**On the share of Ag replaced by Ni required for a given volume per atom of AlAg (R-3m)**

At what share of Ag replaced by Ni does the volume per atom of AlAg (R-3m) reach 15.0 Å³, to within 0.2 Å³? This question is addressed here by calculations with SevenNet-0 in SevenNet. The set of settings at which calculations were possible is limited to 0, 25, 50, 75 and 100 %.

A first run is made at 0 %, giving 17.0 Å³.

A value that is too high at an extreme setting leaves only one direction open. Accordingly, 50 % was examined next, and it gave 14.9 Å³. This lies within the tolerance around the target of 15.0 Å³, and the search ends after two runs.